This entry seeks the strain along [001] under uniaxial stress at which BaNaTiBiO6 (F-43m) has a uniaxial stress of 2.481 GPa. A deviation of 0.500 GPa is accepted. The runs use PBE in VASP. Each run must use one of the settings -2, -1, +1 and +2 %.

A first calculation at -1 % yields -2.397 GPa. The result up to now is too low. The relevant fact is that more stretching needs more tensile stress. This points toward +1 %. At +1 % the value is 2.135 GPa. This is close enough to the target. No further runs are needed.